**Searching crystals of space group Pmm2 for a target volume per atom**

The aim is to find, among 9 crystals of space group Pmm2, a crystal whose volume per atom is 31.67 Å³ within 0.40 Å³. We use SevenNet-0+D3(BJ) in SevenNet and calculate one candidate at a time.

We already know the mean atomic mass of all candidates. It is listed here.

```
candidate  mean atomic mass (u)
Al2SbAs                   62.66
HfTiN2Cl2                 54.21
AlGaSbAs                  73.35
KLaHf2O6                  63.10
B2SbAs                    54.58
Ga2SbAs                   84.03
WMo3S8                    60.68
Ti2BrN2F                  37.11
In2SbAs                  106.58
```

In earlier results for crystals of space group Pmm2, a higher mean atomic mass usually came with a larger volume per atom. The search makes use of this.

Our first choice is Ga2SbAs, with a result of 25.56 Å³. That falls short. A crystal with a higher mean atomic mass is next, namely In2SbAs at 106.58 u, giving 31.63 Å³. The search ends here, since this crystal is the one sought.